Lattice parameter a among crystals with the fluorite structure

The candidates are 11 crystals with the fluorite structure. The goal is a lattice parameter a of 5.95 Å, within 0.05 Å. We calculate the lattice parameter a of one candidate after another, with WC in Quantum ESPRESSO. The mean atomic mass of each candidate is already known:

| candidate | mean atomic mass (u) |
|---|---|
| CoMo2 | 84 |
| CaF2 | 26 |
| PtSn2 | 144 |
| NiSi2 | 38 |
| AlMo2 | 73 |
| ZnIn2 | 98 |
| GaIn2 | 100 |
| AuSn2 | 145 |
| CdF2 | 50 |
| SiO2 | 20 |
| ZnGa2 | 68 |

Earlier results for crystals with the fluorite structure help here. In these, the lattice parameter a is mostly larger when the mean atomic mass is higher.

CaF2 is calculated first. Its lattice parameter a is 5.42 Å.

This is too low, so we need a higher mean atomic mass. ZnGa2 has 68 u. Its result is 5.98 Å.

This is the crystal we were looking for.